This search sought the biaxial strain in the (001) plane giving ZnGeSn2N4 (I-4) a density of 6.391 g/cm³, within 0.005 g/cm³. All runs used PBEsol with Quantum ESPRESSO. Runs were possible only at -2.4, -1.6, -0.8 and 0 %.

A first calculation at -1.6 % returned 6.456 g/cm³. The last value came out too high. As stretching a crystal usually lowers its density, the appropriate side was clear, and -0.8 % produced 6.422 g/cm³. A straight line through the two latest runs gave about -0.07 % for the target, so the next run was at 0 %, the closest available. It gave 6.391 g/cm³. This was within the tolerance, and the search for 6.391 g/cm³ ended after three runs.